For ThSe3 (P2_1/m), the goal is a volume per atom of 27.342 Å³, with a tolerance of 0.200 Å³. The setting to vary is the share of Se replaced by S, and each run is an rVV10 calculation in the unnamed code. The available runs cover 0, 33.3, 50, 83.3 and 100 % and nothing in between.

The first run, at 83.3 %, gives 26.851 Å³. To see which way the value moves after a first result that is too low, we add a run at 33.3 % and obtain 28.618 Å³. Since the target falls between the values at 33.3 % and 83.3 %, we try 50 %, which sits between them, and get 28.077 Å³. The search ends without a match. The target, 27.342 Å³, falls between the results for 50 % and 83.3 %, two adjacent settings, yet both miss it by more than the tolerance. The nearest result is 26.851 Å³, from 83.3 %. Drawing a straight line between the two results puts the target at roughly 70 %.